The question is which of 8 films that contain gallium reaches an electron affinity of 4.00 eV, to within 0.03 eV. Each candidate is calculated separately with RPBE, using VASP. Before these calculations, the structures had been relaxed with PBEsol, which is a different method.

From earlier calculations, the band gap of every candidate is already known:

\begin{tabular}{lrrr}
\hline
candidate & crystal structure & film & band gap (eV) \\
\hline
NbGaO4(100) & C2/m & 11.9 Å & 3.30 \\
GaInTe2(11-20) & R-3m & 4.2 Å & 0.51 \\
Ga3Sb2As(100) & Imm2 & 8.4 Å & 0.79 \\
Al3Ga2Sb5(100) & C2 & 19.4 Å & 0.56 \\
AlGaBi2(11-20) & P3m1 & 4.5 Å & 1.16 \\
GaInSb2(11-20) & P3m1 & 6.7 Å & 0.54 \\
GaBP2(11-20) & P3m1 & 7.0 Å & 0.95 \\
ScAlGaN3(010) & Imm2 & 6.5 Å & 1.97 \\
\hline
\end{tabular}

For films that contain gallium, earlier results give a useful rule: when the band gap is larger, the electron affinity is mostly smaller. The choice below follows this rule. The first candidate is Ga3Sb2As(100). Its electron affinity comes out as 3.78 eV. This is too low, so the next candidate should have a smaller band gap. We take GaInTe2(11-20), whose band gap is 0.51 eV. It gives 4.54 eV. Linear estimate: a band gap of about 0.71 eV. Nearest candidate left: Al3Ga2Sb5(100), with 0.56 eV. Result: 3.92 eV. The result is below the target. The next choice is a crystal with a smaller band gap: GaInSb2(11-20), at 0.54 eV. It gives 4.25 eV. The search stops after four runs without a result. According to the results so far and the guiding rule, the band gap of the wanted crystal should lie between 0.54 eV and 0.56 eV. No candidate left untried lies within this interval. The closest value came from Al3Ga2Sb5(100): 3.92 eV.